The question is at which strain along [11-20] under uniaxial stress the band gap of SnSeS (P3m1) reaches 0.91 eV, within 0.02 eV. Calculations with G0W0@PBE in VASP answer it. Geometries were taken from a PBE+D3(BJ) relaxation done beforehand. Runs are available only at 0, +1.2, +2.4 and +3.6 %.

Run one is at 0 % and gives 1.29 eV.

The starting setting was the most extreme one available. Its value exceeded the target. Settings on the far side do not exist, so the search moved the other way. With +2.4 %, the value is 1.04 eV.

A straight line through the last two runs reaches the target at about +3.6 %. The nearest available setting is +3.6 %. It gives 0.91 eV.

This value lies close enough to the target of 0.91 eV. The search is complete.

Below is a table of all runs from this description, listed in order of execution.

\begin{tabular}{lr}
\hline
strain (\%) & band gap (eV) \\
\hline
0 & 1.29 \\
2.4 & 1.04 \\
3.6 & 0.91 \\
\hline
\end{tabular}